Which of 9 crystals of space group P3m1 has an effective hole mass of 0.357 mₑ, within 0.010 mₑ? The effective hole mass is calculated with PBE+D3(BJ) in Quantum ESPRESSO 7.5, one candidate at a time.

Known minimum direct gaps of the candidates, from earlier calculations:

| candidate | minimum direct gap (eV) |
|---|---|
| Mg2BrCl3 | 4.613 |
| Al8Te2Se3S3 | 1.185 |
| Ga4In4Se7S | 0.460 |
| In4SeS3 | 0.647 |
| SnPbP2 | 0.759 |
| Sb2Te2ICl | 0.606 |
| Mg2IBr3 | 3.029 |
| Sn3SeS5 | 1.156 |
| Al4SeS3 | 2.373 |

The choice is guided by earlier results for crystals of space group P3m1: a larger minimum direct gap mostly means a larger effective hole mass. Start with Mg2IBr3: 0.585 mₑ. Above the target, so a smaller minimum direct gap is needed: Al8Te2Se3S3, at 1.185 eV, gives 0.312 mₑ. Below the target, so a larger minimum direct gap is needed: Al4SeS3, at 2.373 eV, gives 0.563 mₑ. After three runs, the search ends without a match for 0.357 mₑ. By the results and the guiding rule, the minimum direct gap should fall between 1.185 eV and 2.373 eV. No untried candidate has a minimum direct gap there. The nearest result was that of Al8Te2Se3S3, at 0.312 mₑ.